**Poisson's ratio of Sb (R-3m) as a function of pressure**

For Sb (R-3m), we searched for the pressure at which the Poisson's ratio equals 0.2572 to within 0.0020, using PBEsol as implemented in VASP. The setting can take only the values 0, 0.5, 1 and 2 GPa, and no other values were available for the calculations.

A first run at 0 GPa gives 0.2357. Because the first run was made at an extreme setting and its value came out too low, the search can move in one direction only. With 0.5 GPa, the result is 0.2432. The linear estimate based on the last two runs is about 1.43 GPa. At 1 GPa, the nearest setting available, the result is 0.2503. This moved toward the target but fell short of it. Going further, to 2 GPa, gives 0.2616. Settings 1 GPa and 2 GPa are adjacent, and their results enclose the target of 0.2572. Neither is close enough, however. The best available choice is 2 GPa, which gives 0.2616. Drawing a straight line between the two results, one would expect the target near 1.61 GPa.